Looking for a target volume per atom among crystals that contain aluminium

We are looking for a crystal among 12 crystals that contain aluminium with a volume per atom of 29.147 Å³, give or take 0.800 Å³. Each candidate is calculated in turn with rSCAN in VASP. Known mean atomic mass of the candidates:

```
candidate             mean atomic mass (u)
Al2NiPt (Heusler)                     76.9
AlGaAu2Se4 (I-4)                     100.8
Al2GaSbP2 (Imm2)                      51.2
Al3As2P (P3m1)                        43.6
TaAl3 (I4/mmm)                        65.5
Al2Cu (antifluorite)                  39.2
Al10WMo (P312)                        45.8
Al2O3 (R3m)                           20.4
Al4GaIr5 (P4/mmm)                    113.9
MgZnAl4O8 (F-43m)                     23.3
ScAlN2 (R-3m)                         25.0
AlInBi2 (P-4m2)                      139.9
```

For crystals that contain aluminium, earlier results suggest that the mean atomic mass and the volume per atom tend to rise together: a higher mean atomic mass mostly means a larger volume per atom. That guides which candidate to try.

First up is Al2O3, with a volume per atom of 8.977 Å³. That is too low, so we pick a crystal with a higher mean atomic mass next: Al4GaIr5, whose mean atomic mass is 113.9 u. It gives 13.529 Å³. That is too low. The next candidate, AlInBi2, has a higher mean atomic mass (139.9 u) and gives 35.589 Å³. After three runs, the search ends without a hit. The results and the search rule point to a mean atomic mass between 113.9 u and 139.9 u for the crystal we are after, and no candidate left on the list sits there. Closest result: AlInBi2, with 35.589 Å³.